I searched 16 crystals that contain cadmium for a formation energy of -0.859 eV/atom, allowing 0.050 eV/atom either way, calculating one candidate at a time with AM05 in SIESTA 5.4.2. I already had the mean atomic mass of each candidate. The list follows.

| candidate | mean atomic mass (u) |
|---|---|
| CdZnS2 (P3m1) | 60.48 |
| CaCd2S3 (Cmmm) | 60.18 |
| ZnCd3TeSe3 (Amm2) | 95.89 |
| ZnCd3S4 (Pm) | 66.36 |
| ZnCdCu2O4 (Pm) | 46.11 |
| Ga2CdO4 (I-4) | 45.12 |
| CaCd2 (I4/mmm) | 88.30 |
| HgCdTe2 (P3m1) | 142.05 |
| MgCd4HgS6 (Cm) | 72.24 |
| CsRbCd2Br6 (Fm-3m) | 92.26 |
| BeCd3Te2Se2 (P3m1) | 94.92 |
| MgZn6CdO8 (Pm) | 41.06 |
| Cd2SiSnO6 (R3) | 46.76 |
| ZnCd3Te4 (Cmmm) | 114.13 |
| LiAlCd2Te4 (I-42m) | 96.14 |
| Zn2CdHgS4 (Cm) | 71.50 |

The choice of candidates follows earlier results for crystals that contain cadmium: there, those whose mean atomic mass is higher mostly have a formation energy that is higher as well.

For the first candidate, Ga2CdO4, I obtained -1.568 eV/atom. The result was below the target, so the next run was CaCd2, with its higher mean atomic mass of 88.30 u. It gave -0.262 eV/atom. A linear estimate from the last two results points to a mean atomic mass of about 68.56 u. Among those left, ZnCd3S4 with 66.36 u comes closest, and its result was -0.632 eV/atom. From a linear estimate through the last two results, the target lies near a mean atomic mass of 52.90 u. The closest remaining candidate is Cd2SiSnO6, at 46.76 u. It gave -1.599 eV/atom. Following a straight line through the last two results leads to a mean atomic mass of about 61.76 u. I ran CdZnS2, the nearest remaining candidate at 60.48 u, and obtained -0.643 eV/atom. The last two results place the target at a mean atomic mass of about 57.38 u on a straight line. Nearest among the remaining crystals is CaCd2S3 (60.18 u), which gave -0.827 eV/atom. With this result within the tolerance, the search is over after six runs, and this is the crystal I was after.